Task: tune the biaxial strain in the (0001) plane until TiSiC2 (P6_3mc) has a band gap of 0.835 eV, within 0.010 eV. All runs are PBE in Quantum ESPRESSO 7.5. The available settings are limited to -1.5, 0, +1.5 and +3 %, and the answer must be sought among these.

Run 1 at 0 % gives 1.024 eV. Too high so far. To see which direction helps, a second run at +3 %: 1.075 eV. The last step went the wrong way, so next is -1.5 %, on the other side. It gives 0.834 eV. That matches 0.835 eV within the tolerance. Search finished. If we interpolate between the runs, the exact value of 0.835 eV falls at about -1.49 %.